## Screening crystals of space group Cc by minimum direct gap

Using PBE in Quantum ESPRESSO 7.5, we calculate the minimum direct gap of 10 crystals of space group Cc one after another until one reaches 2.49 eV within 0.10 eV. The following table gives the mean atomic mass of each candidate, available before the search.

```
candidate     mean atomic mass (u)
Cs3La3Si2Br4                  99.3
YAlO3                         32.8
SiGeN2O                       28.9
GeSe4C                        66.8
Hf2SiN4                       63.0
Ti2N2O                        27.9
In2S3                         65.2
In2PbO4                       71.5
Cs3La3Si2Cl4                  84.5
Cs3La3Si2I4                  114.9
```

We rely on earlier results for crystals of space group Cc, in which a higher mean atomic mass mostly accompanies a smaller minimum direct gap, to select among the candidates.

The search begins with Cs3La3Si2Br4, which yields 0.69 eV. Since the result is too low, the next candidate has a lower mean atomic mass. For Hf2SiN4 (63.0 u), we obtain 2.47 eV. With this result, the search finds the crystal that matches the target of 2.49 eV.